Out of 8 crystals of space group P-42m that contain nitrogen, the search looks for one with a shear modulus of 160.63 GPa ± 2.00 GPa. Each candidate is calculated in turn with PET-OMAD-S in UPET 0.3.1.

Each candidate's volume per atom has already been calculated. The values are given in the table below.

| candidate | volume per atom (Å³) |
|---|---|
| ScAl2GaN4 | 11.60 |
| In4AsPN2 | 20.61 |
| Al4AsPN2 | 15.23 |
| Y6AlInN8 | 16.50 |
| AlGaIn2N4 | 13.06 |
| B4AsPN2 | 9.06 |
| Ga4AsPN2 | 15.87 |
| Sc6AlInN8 | 13.82 |

The search draws on a tendency seen in earlier results for crystals of space group P-42m that contain nitrogen, where those with a larger volume per atom mostly have a lower shear modulus.

The first candidate is Y6AlInN8, with a shear modulus of 32.95 GPa.

Since the result is below target, B4AsPN2 is chosen for its smaller volume per atom of 9.06 Å³. It gives 161.26 GPa.

The search therefore ends with this crystal, having required two runs in total.